Calculations with PBE in CP2K are used to find out at which strain along [001] under uniaxial stress the transverse strain of Zn6WTeN8 (Pm) equals -0.7 %, within 0.1 %. Only the following settings are available for runs: -2.4, -1.2, +1.2 and +2.4 %.

We begin at -1.2 % and obtain 0.3 %. Here a crystal that is stretched in one direction usually shrinks across it. With the value so far too high, that places the next run at +1.2 %, and the result there is -0.3 %. From a straight line through the last two points we estimate +2.8 %. The closest setting available is +2.4 %, giving -0.7 %. This meets the target: at +2.4 % the value is -0.7 %, after three runs.